At which pressure does the minimum direct gap of FeC5O5 (C2/c) come to 5.21 eV, within 0.01 eV? Calculations with M06-SX in VASP give the answer. All crystal structures were first relaxed with r2SCAN+D3(BJ), and the calculations were then done on those structures. Results can be looked up for the settings 0, 1.5, 3 and 6 GPa, but not for any intermediate setting.

At 0 GPa, the first run gives 5.32 eV. The first run was made at an extreme setting, and the result was above the target. Only one side of the range is left to try. With 3 GPa the value is 5.16 eV. A straight line through the last two runs reaches the target at about 2.1 GPa. The nearest setting available is 1.5 GPa, which gives 5.21 eV. Since this is within the tolerance, the search is complete.